The task was to find which of 10 crystals of space group R3m had a Debye temperature of 197 K, within 20 K. The Debye temperature was calculated with PBEsol in the unnamed plane-wave code for one candidate at a time. For each candidate, the mean nearest-neighbour distance was available from previous calculations. These values are listed here.

| candidate | mean nearest-neighbour distance (Å) |
|---|---|
| TiWN | 2.0772 |
| Ti2SiN | 2.2072 |
| AlGa4Sb5 | 2.6476 |
| Mg2BeCd2Te5 | 2.6815 |
| LiScNCl | 2.2781 |
| AlGa4P5 | 2.3564 |
| AlGa4As2P3 | 2.3770 |
| AlGa4As5 | 2.4508 |
| BiSb7 | 2.9307 |
| AlGa4N5 | 1.9290 |

Previous results for crystals of space group R3m pointed to a lower Debye temperature in those with a larger mean nearest-neighbour distance, and this served as the guide for the search.

We started with AlGa4N5, which gave 651 K.

That was too high, so a crystal with a larger mean nearest-neighbour distance came next: AlGa4Sb5, whose mean nearest-neighbour distance was 2.6476 Å. It gave 261 K.

The last two results, joined by a straight line, suggested a mean nearest-neighbour distance of about 2.7655 Å. The next run was therefore for Mg2BeCd2Te5, at 2.6815 Å, and gave 180 K.

That result matched 197 K within the tolerance, so the search stopped after three runs.